Finding the biaxial strain in the (110) plane that gives SrHfO3 (P4/mbm) a chosen band gap

The aim here is a band gap of 6.208 eV for SrHfO3 (P4/mbm), to within 0.006 eV, by adjusting the biaxial strain in the (110) plane. Each trial is a calculation with PBE0@PBE in GPAW. Before these calculations, each structure was relaxed with another method, PBEsol. It helps to keep in mind that the calculations cover just -4.5, -3, -1.5 and 0 %, and nothing beyond these settings.

We begin at 0 %, which gives 6.222 eV. The first run already used a setting at one end of the available range, and its result came out too high. That leaves only settings on one side to try, so the next run uses −3 %. It gives 6.151 eV. The target is now enclosed by the results at −3 % and 0 %. The next step is −1.5 %, between them, which yields 6.191 eV. No available setting hits the target. The neighbouring settings −1.5 % and 0 % bracket 6.208 eV, yet both results miss it by more than the tolerance allows. The nearest is 0 %, which gives 6.222 eV, and a linear estimate between them places the target at roughly −0.7 %.